Target: a strain normal to the plane of 0.41 % for Na3ClO (Pm-3m), within 0.07 %. Setting varied: biaxial strain in the (001) plane. Each run is calculated with LDA in the unnamed code. The workflow accepts -2, -1, +1 and +2 % as settings and no others.

At +1 %, the first run yields -0.35 %. It is known that a crystal that is stretched in a plane usually gets thinner across it. As the value so far is too low, -2 % is the appropriate next setting. It yields 0.78 %. The linear estimate from the last two runs is about -1.0 %. The run at -1 %, the closest available setting, gives 0.38 %. The result matches the target 0.41 % within the tolerance, so no further runs are needed.